Finding the pressure that gives KZnF3 (cubic perovskite) a target lattice parameter a

At what pressure does the lattice parameter a of KZnF3 (cubic perovskite) reach 3.94 Å, within 0.01 Å? We answer this with PW91 calculations in GPAW. Only 0, 3, 6 and 12 GPa can be used as settings for the runs.

The run at 0 GPa comes out at 4.10 Å. The current value is too high. As pressure usually shortens the lattice parameters, 6 GPa is the sensible next step, and it gives 4.01 Å. A straight line through the last two runs reaches the target at about 10.7 GPa. The nearest available setting is 12 GPa, which gives 3.94 Å. This is close enough to 3.94 Å, and the search ends after three runs.